The question is which of 10 crystals of 6 elements reaches a band gap of 3.80 eV within 0.10 eV. Each candidate gets its own HSE06@PBE calculation in GPAW. I used structures relaxed with PBEsol as input for these calculations.

The mean atomic mass is already known for every candidate and is listed below.

```
candidate             mean atomic mass (u)
BaCdC2S2N2Cl2 (Pm)                      44
NaCa2LiSi2H2O8 (P1)                     19
Ba2C2S2IN2Cl (Pm)                       55
BaSnC2S2N2Cl2 (Pm)                      44
CsKAgBiI4Br2 (I-4m2)                   116
CsKAgBiI2Br4 (I-4m2)                   106
Rb2ZnCdH4I6O2 (P1)                      72
Li4H8IBr2ClO4 (Pm)                      21
BaPbC2S2N2Cl2 (Pm)                      53
Li4H8I2BrClO4 (Pm)                      23
```

Among crystals of 6 elements, a higher mean atomic mass has mostly gone with a smaller band gap in earlier results, so I let that guide which candidate to try.

Starting with NaCa2LiSi2H2O8, I obtain a band gap of 6.56 eV.

To bring the value down I go to a higher mean atomic mass: Rb2ZnCdH4I6O2 at 72 u gives 3.74 eV.

That matches the target of 3.80 eV, so the search ends here after two runs.